**Searching crystals of three elements for a given transverse speed of sound**

We look among 11 crystals of three elements for one whose transverse speed of sound is 2.70 km/s, to within 0.05 km/s. Each candidate is calculated separately with Stillinger-Weber in LAMMPS 22 Jul 2025.

Known mean nearest-neighbour distances of the candidates, from earlier calculations:

| candidate | mean nearest-neighbour distance (Å) |
|---|---|
| ZnHg2Se3 (I-4m2) | 2.552 |
| Zn3CdTe4 (P-43m) | 2.667 |
| Zn5Cd3S8 (Pm) | 2.374 |
| ZnCd2Te3 (I-4m2) | 2.730 |
| Cd3SeS2 (I-4m2) | 2.548 |
| Cd8Te7Se (Pmm2) | 2.758 |
| Zn2TeS (R3m) | 2.440 |
| Hg4Se3S (P3m1) | 2.594 |
| Cd5Te4Se (Imm2) | 2.732 |
| Zn4HgS5 (R3m) | 2.352 |
| Hg4TeSe3 (Pmm2) | 2.655 |

For crystals of three elements, earlier results point one way: a larger mean nearest-neighbour distance mostly comes with a lower transverse speed of sound. The choice of candidate follows this. Starting with Cd5Te4Se, we get a transverse speed of sound of 1.92 km/s. Since that is too low, we pick a crystal with a smaller mean nearest-neighbour distance, namely Cd3SeS2 at 2.548 Å. It gives 2.70 km/s. This crystal meets the condition, and the search ends here.